A crystal with a volume per atom of 13.49 Å³, to within 0.60 Å³, is to be found among 11 crystals of three elements. Each candidate is calculated in turn with PBEsol in Quantum ESPRESSO. Known values of the mean atomic mass for the candidates are given in the following table.

| candidate | structure | mean atomic mass (u) |
|---|---|---|
| TiNiSi2 | Pmmn | 40.68 |
| GeSn5C4 | R3m | 71.42 |
| Al2RhIr | P3m1 | 87.27 |
| Fe2CoNi | Pmm2 | 57.33 |
| Zr3TiO8 | I-42m | 37.46 |
| AgPt2Ir | C2/m | 172.56 |
| KMo3Te3 | P6_3/m | 101.39 |
| Al3PN2 | P3m1 | 23.32 |
| Ca2AuP | Cmcm | 77.03 |
| HfGe3O8 | Cmmm | 43.70 |
| RuPbO3 | I4/mcm | 71.25 |

For crystals of three elements, earlier results indicate that the mean atomic mass and the volume per atom mostly rise together. Candidates were therefore chosen on this basis.

AgPt2Ir is calculated first. A volume per atom of 15.08 Å³ is obtained.

With the result too high, Al2RhIr is taken next, as its mean atomic mass of 87.27 u is lower. It gives 14.32 Å³.

A crystal with a lower mean atomic mass is required, as the last value is too high. Ca2AuP, whose mean atomic mass is 77.03 u, yields 25.48 Å³.

Against expectation, Ca2AuP gives a value further from the target. The mean atomic mass thus does not account for everything, and further candidates are calculated. Since the value is too high, a candidate with a lower mean atomic mass is chosen. Al3PN2 (23.32 u) gives 13.23 Å³.

The target of 13.49 Å³ is matched within the tolerance by this crystal, and the search was closed after four runs.